Ga2SeS (P-6m2): finding the strain along [1-100] under uniaxial stress that gives a target minimum direct gap

At which strain along [1-100] under uniaxial stress does the minimum direct gap of Ga2SeS (P-6m2) come to 1.861 eV, within 0.020 eV? We answered this with GLLB-SC calculations in GPAW. The structures used here had been relaxed with PBE+D3(BJ). Only -2, -1, 0, +1 and +2 % are available as settings for the runs.

The run at 0 % gives 1.906 eV.

This is too high. To find the direction, we made a second run at +1 %, which gives 1.789 eV. No available setting reaches 1.861 eV within the tolerance. The two neighbouring settings 0 % and +1 % give results on either side of it. Of these, 0 % is closer, with 1.906 eV. Linear interpolation places the target at about +0.4 %.